Which of the crystals that contain nickel reaches a chosen formation energy

The task is to find, among 11 crystals that contain nickel, a crystal with a formation energy of -0.4275 eV/atom within 0.0500 eV/atom. We use PBEsol in GPAW 26.7.0 and treat the candidates one by one.

We know the mean atomic mass of all candidates in advance, as the table below shows.

| candidate | mean atomic mass (u) |
|---|---|
| Ni2SeO (R-3m) | 53.09 |
| AlCoNi (P3m1) | 48.20 |
| K4MgNi3F12 (Im-3m) | 29.24 |
| FeNiSbI (P3m1) | 90.80 |
| FeNiBi2O6 (R3) | 62.85 |
| Ti5Ni3 (P4/mmm) | 51.93 |
| CoNi7SiGe7 (Cm) | 62.89 |
| CoNiCu2 (Imm2) | 61.18 |
| Fe6CoNiB8 (C2) | 33.70 |
| Fe6Co4NiPt (C2/m) | 68.71 |
| Ni2RuGe6 (P-3m1) | 72.69 |

Earlier results for crystals that contain nickel show that those with a higher mean atomic mass mostly have a higher formation energy. This guides the choice of candidates.

The search starts with AlCoNi. Its formation energy is -0.1379 eV/atom. Too high a value calls for a lower mean atomic mass. With 33.70 u, Fe6CoNiB8 fits, and its calculation yields -0.4218 eV/atom. Here the result agrees with the target of -0.4275 eV/atom, which identifies this crystal as the one sought.